Among 9 sheets that contain hafnium, we look for one with an electron affinity of 5.071 eV within 0.010 eV, calculating the electron affinity with r2SCAN+D3(BJ) in VASP 6.6.1 for one candidate at a time. For each candidate, the mean nearest-neighbour distance is already known from earlier calculations:

| candidate | form | mean nearest-neighbour distance (Å) |
|---|---|---|
| ZrHf2Se2S4 | 2 layers | 2.5647 |
| HfPtS4 | single layer | 2.4376 |
| Hf2Sn2Se5S3 | single layer | 2.6062 |
| HfS2 | 2 layers | 2.5359 |
| Hf2TiS6 | 2 layers | 2.4742 |
| Hf3Te2Se3S | 2 layers | 2.6649 |
| HfSeS | 3 layers | 2.5769 |
| ZrHfSe4 | single layer | 2.6703 |
| Hf4TiSe10 | 2 layers | 2.6276 |

Among sheets that contain hafnium, a larger mean nearest-neighbour distance mostly goes with a smaller electron affinity, according to earlier results. The search uses this to pick the next candidate.

The search starts at ZrHf2Se2S4, whose electron affinity is 5.124 eV. This is too high, so we turn to a crystal with a larger mean nearest-neighbour distance: HfSeS, with 2.5769 Å, which gives 5.124 eV. We continue with Hf4TiSe10, whose mean nearest-neighbour distance is larger at 2.6276 Å, because the last result is too high. This yields 5.356 eV. The rule of thumb fails for Hf4TiSe10, whose result moves away from the target. Other factors besides the mean nearest-neighbour distance play a part. To bring the result down, we take a crystal with a larger mean nearest-neighbour distance, namely ZrHfSe4 at 2.6703 Å. Its result is 5.075 eV. The result matches the target within the tolerance, which identifies this crystal as the one sought.